The aim was to identify the biaxial strain in the (0001) plane at which Cd2TeSe (P3m1) has a mean nearest-neighbour distance of 2.7346 Å, within 0.0020 Å. To this end, PET-MAD-S 1.6 calculations were carried out with UPET. The available settings are restricted to -1.5, 0, +1.5 and +3 %.

A first run at -1.5 % gave 2.6951 Å. The value obtained so far was too low. Since stretching a crystal usually moves its atoms apart, the search moved to +1.5 %, which gave 2.7211 Å. Linear estimation from the last two runs gives approximately +3.1 %. The calculation was therefore performed at +3 %, the nearest setting available, and gave 2.7346 Å. With this value, the target is reproduced within the tolerance, and the search was terminated.

The following table collects every run described in this section, in the sequence in which it was carried out.

```json
[
  {"strain (%)": -1.5, "mean nearest-neighbour distance (Å)": 2.6951},
  {"strain (%)": 1.5, "mean nearest-neighbour distance (Å)": 2.7211},
  {"strain (%)": 3, "mean nearest-neighbour distance (Å)": 2.7346}
]
```